The task is to find, among 11 crystals that contain magnesium, a crystal with a formation energy of -0.4679 eV/atom, give or take 0.1000 eV/atom. We compute the candidates one by one with PBE in SIESTA. We already have the volume per atom of every candidate from earlier calculations. The table shows them.

```
candidate,volume per atom (Å³)
MgAu4Sn (F-43m),20.65
CaMg2Bi2 (P-3m1),31.00
BaCaMg2Zn2 (Amm2),25.94
MgRh (CsCl type),15.40
MgTa2SnO8 (Amm2),14.12
MgCd4S5 (R3m),25.31
Mg4TiSiO8 (F-43m),10.37
Mg2Hg2Te3Se (Fmm2),34.05
Mg3CdF8 (Cmcm),12.72
Mg4ZnPd (C2/m),18.59
SrMgF4 (R-3m),13.74
```

In crystals that contain magnesium, a higher formation energy mostly goes with a larger volume per atom, according to earlier results. This guides the search. The first candidate is MgTa2SnO8. Its formation energy comes out as -2.3028 eV/atom. Below target. MgCd4S5 has a larger volume per atom, 25.31 Å³, and gives -0.8853 eV/atom. From the last two results, a straight line gives about 28.61 Å³ for the volume per atom. We take CaMg2Bi2 (31.00 Å³) and get -0.5528 eV/atom. That is the crystal we were after. The search ends.